Calculations with MACE-MPA-0 in MACE 0.3.16 are made for one candidate after another, to find which of 13 crystals that contain barium has a formation energy of −0.540 eV/atom within 0.100 eV/atom. The volume per atom of every candidate is known from previous calculations and is tabulated as follows.

| candidate | structure | volume per atom (Å³) |
|---|---|---|
| Ba3ZrHfSnO9 | Amm2 | 14.97 |
| Ba4Se3S5 | P1 | 32.14 |
| Ba2Zr3SnO9 | P4/mmm | 15.19 |
| Ba3Ru2O7 | I4/mmm | 14.90 |
| BaSrZrTiO6 | P4_2/m | 13.83 |
| BaZrNbPbO6 | P4_2/mmc | 14.66 |
| BaSrAl2As2 | Pm | 27.69 |
| Ba2Sn3 | Immm | 36.12 |
| Ba2Hf4SnPbO12 | Pmm2 | 14.76 |
| BaZr2PbS6 | P4/mmm | 25.34 |
| BaSrTaInO6 | I4/mmm | 14.57 |
| BaCaSn2O6 | Amm2 | 14.16 |
| BaSrRu2O6 | P4/mmm | 13.00 |

Earlier results for crystals that contain barium show that those with a larger volume per atom mostly have a higher formation energy. This guides the choice of candidates.

For the first candidate, BaSrTaInO6, the formation energy is found to be −2.757 eV/atom. The value lies below the target. The next candidate has a larger volume per atom: Ba4Se3S5, at 32.14 Å³, which gives −1.389 eV/atom. The result falls short of the target, so the search turns to a larger volume per atom. With Ba2Sn3, whose volume per atom is 36.12 Å³, the value is −0.586 eV/atom. This crystal fulfils the requirement. No further candidates are examined.